This brief records a search among 11 crystals of three elements for a band gap of 1.2 eV (tolerance 0.1 eV). Each candidate is calculated in turn with PySCF at the revPBE level. Prior to these calculations, all structures were relaxed using r2SCAN. Each candidate is listed below together with its known mean atomic mass.

| candidate | structure | mean atomic mass (u) |
|---|---|---|
| Ca3ZnO4 | Pm-3m | 31.20 |
| LaScO3 | P3m1 | 46.37 |
| Sn2TeSe | R-3m | 111.00 |
| Ga3AsP2 | P3m1 | 57.67 |
| PbZrO3 | cubic perovskite | 69.28 |
| Al3AsP2 | P3m1 | 36.30 |
| PbZrO3 | P4mm | 69.28 |
| GeSnPb2 | P3m1 | 151.44 |
| In2SbP | P3m1 | 95.59 |
| SiGeSn | P3m1 | 73.14 |
| In3AsP2 | P3m1 | 80.22 |

The selection is guided by a trend seen in earlier results for crystals of three elements: those with a higher mean atomic mass tend to have a smaller band gap.

1. The first candidate is Al3AsP2, with a band gap of 1.5 eV.
2. The result is too high, so a crystal with a higher mean atomic mass is taken next: Ga3AsP2, with a mean atomic mass of 57.67 u. It gives 1.2 eV.

The result for Ga3AsP2, 1.2 eV, is within tolerance, completing the search after two runs.